For La2Ga8Co (P4/mmm), the strain along [100] under uniaxial stress is adjusted until the uniaxial stress comes to 2.1 GPa, within 0.2 GPa. The uniaxial stress is calculated with r2SCAN in VASP. Runs are available only at -2, -1, +1 and +2 %.

The first setting is +1 %. It gives 1.4 GPa.

So far the result is too low. Because more stretching needs more tensile stress, the search moved to +2 %. That run gave 2.6 GPa. The result for +1 % lies on one side of 2.1 GPa, and the result for +2 % lies on the other. No setting lies between +1 % and +2 %. Neither result is close enough. The nearer result belongs to +2 % and is 2.6 GPa. A linear estimate for the target setting is about +1.6 %.